This search looks among 12 films that contain sulfur for one whose ionisation energy equals 4.746 eV, within 0.070 eV. Candidates are calculated one after the other with PBEsol in GPAW 26.7.0.

The following table gives the band gap of the candidates, as obtained in earlier calculations.

```
candidate           crystal structure    film  band gap (eV)
Pb3Te2S(100)                   I4/mmm   4.5 Å          1.068
Mg3Te2S(11-20)                  P-3m1  10.0 Å          0.509
LiCuS(101)                   P4_2/mmc  12.7 Å          0.893
Zn2CdSeS2(100)                   Imm2   3.9 Å          2.305
Zn2Cd3S5(010)                      Cm   4.0 Å          2.274
GeSnS2(010)                        Cm   5.9 Å          0.426
Mg2SnS3(010)                     Immm  13.7 Å          1.026
Ge3Sn3Te3SeS2(010)                 Cm  18.6 Å          0.494
ZrHfS4(010)                    P2_1/m   3.8 Å          1.744
SnSeS(110)                       Imma   5.3 Å          0.982
Mg3TeSeS(100)                    Imm2   8.5 Å          2.154
K3SbS4(001)                     I-43m  19.2 Å          2.066
```

In earlier results for films that contain sulfur, the ionisation energy mostly rises with the band gap, so that a larger band gap goes with a higher ionisation energy. The candidates are chosen accordingly.

The search begins with K3SbS4(001), which gives 5.800 eV.

Since the value is too high, a candidate with a smaller band gap is chosen next. This is Pb3Te2S(100), whose band gap is 1.068 eV, and its result is 4.765 eV.

This value matches 4.746 eV within the tolerance, so this crystal is the one that was looked for.